## A screen of crystals that contain thallium for a chosen density

We search 12 crystals that contain thallium for one with a density of 8.9 g/cm³ to within 0.2 g/cm³, running PBEsol calculations in VASP 6.6.1 one candidate at a time.

The table below gives the known mean atomic mass of each candidate.

| candidate | mean atomic mass (u) |
|---|---|
| GaTl5Bi6 (I4/mmm) | 195.46 |
| InTlS2 (I4/mcm) | 95.83 |
| TlH (rock salt) | 102.69 |
| AlGaTlSb3 (P3m1) | 111.06 |
| CsTlCl3 (Fm-3m) | 88.73 |
| Ga4In3TlC6 (Pm) | 64.27 |
| In3TlAs4 (P3m1) | 106.07 |
| InTlSeS (R3m) | 107.56 |
| Na2Tl (P6/mmm) | 83.45 |
| TlFeNiS2 (I-4m2) | 76.61 |
| TlPd5As (P4/mmm) | 115.91 |
| In2Tl (P6/mmm) | 144.67 |

Earlier results give us a hint for crystals that contain thallium. Those whose mean atomic mass is higher mostly have a density that is higher, so we pick candidates with that in mind. Our first calculation is for Ga4In3TlC6, and it gives a density of 7.0 g/cm³. That is too low, so the next candidate should have a higher mean atomic mass: CsTlCl3, with 88.73 u. It gives 4.4 g/cm³. This time the rule of thumb fails: CsTlCl3 takes us further from the target, which shows that the mean atomic mass alone does not decide the outcome. We continue. With the result below the target, the next choice is In2Tl, which has a higher mean atomic mass of 144.67 u. Its result is 8.9 g/cm³. That lies close enough to 8.9 g/cm³, so this is the crystal the search was meant to find.